Screening gold-doped crystals for a given change in volume per atom

The question is which of 12 gold-doped crystals has a change in volume per atom within 0.200 % of -1.479 %. PBEsol calculations in VASP 6.6.1 are done for one candidate at a time. Values of the distance to the site's neighbours from earlier calculations are available for the candidates and are summarised below.

| candidate | crystal structure | defect | mean distance to neighbours (Å) |
|---|---|---|---|
| MgCd3Se2S2 | P3m1 | Au-doped, cell of 32 atoms | 2.547 |
| CdHgSeS | R3m | Au-doped, cell of 28 atoms | 2.516 |
| CdS | rock salt | Au-doped, cell of 32 atoms | 2.643 |
| Mg2ZnO3 | P-3m1 | Au-doped, cell of 24 atoms | 2.301 |
| Zr2Ag | I4/mmm | Au-doped, cell of 27 atoms | 3.068 |
| MgO | rock salt | Au-doped, cell of 32 atoms | 2.264 |
| Li2CdPb | Heusler | Au-doped, cell of 32 atoms | 2.798 |
| La2FeCoSi2 | P-4m2 | Au-doped, cell of 24 atoms | 2.493 |
| SnO2 | P4_2/mnm | Au-doped, cell of 24 atoms | 2.069 |
| Rb2MnF4 | I4/mmm | Au-doped, cell of 28 atoms | 2.379 |
| Mg | fcc | Au-doped, cell of 27 atoms | 3.066 |
| Mg3Zn2O5 | C2/m | Au-doped, cell of 30 atoms | 2.294 |

Earlier results for gold-doped crystals show that those with a larger distance to the site's neighbours mostly have a smaller change in volume per atom. This was used to guide the choice.

Starting with Au-doped MgO, the calculated change in volume per atom is 3.555 %. The result is too high, so a crystal with a larger distance to the site's neighbours is chosen next: Au-doped Li2CdPb, with 2.798 Å. It gives -1.403 %. With this result the search is complete: this crystal is the one required.